This report covers a search among 8 crystals that contain oxygen for a minimum direct gap of 5.7 eV within 0.1 eV. Each candidate is calculated separately with PBE0 in VASP 6.6.1. Structures used here come from an earlier relaxation with PBE. Candidates and their known mean atomic masses:

| candidate | mean atomic mass (u) |
|---|---|
| YAlO3 (cubic perovskite) | 32.8 |
| MgO (zinc blende) | 20.2 |
| Ca2ZrHfO6 (P4mm) | 44.6 |
| MgTi2PbO6 (I4mm) | 42.3 |
| BaTiO3 (R3m) | 46.6 |
| TiCdSi2O7 (C2) | 29.9 |
| YbNbO4 (Cmmm) | 55.0 |
| SnO2 (P6_222) | 50.2 |

For crystals that contain oxygen, earlier results link a higher mean atomic mass to a mostly smaller minimum direct gap. The next candidate is chosen on that basis.

Run 1: TiCdSi2O7, 5.3 eV.

Too low. Moving to a lower mean atomic mass, MgO (20.2 u) is calculated and yields 5.8 eV.

That matches the target of 5.7 eV, so this crystal is the one sought. The search is complete after two runs.